The question addressed is at which strain along [11-20] under uniaxial stress the band gap of ZnCd2SeS2 (P3m1) comes to 1.80 eV, within 0.01 eV. It is answered with HSE06@PBE calculations in GPAW. Structural relaxation had been carried out separately, with PBE, prior to these calculations. Runs are possible only at the following settings: 0, +1.2, +2.4 and +3.6 %.

A first run is made at 0 % and gives 1.92 eV.

The first run was made at one end of the available settings, and its value was too high. Only settings on one side remain, so +1.2 % was run next. It gave 1.88 eV.

The last two runs, joined by a straight line, point to about +3.6 %. The nearest setting that can be used is +3.6 %, where 1.80 eV is found.

At +3.6 %, the value of 1.80 eV lies within the tolerance of the target, and the search is ended after three runs.